This search looks for the biaxial strain in the (001) plane at which the in-plane stress of TiVCo2Si2 (Pmn2_1) equals 4.67 GPa within 0.50 GPa. Each run is a PET-MAD-S 1.6 calculation in UPET 0.3.1. In this workflow I am limited to the settings -1.5, -0.75, +0.75 and +1.5 %.

Starting at −1.5 %, I get −5.17 GPa. The value so far is too low. Since more stretching needs more tensile stress, I moved to −0.75 %, which gave −2.51 GPa. From the last two runs, a linear estimate gives roughly +1.27 %. I use +1.5 %, as close as the settings allow, and get 4.68 GPa. This result is close enough to the target of 4.67 GPa, and I end the search after three runs.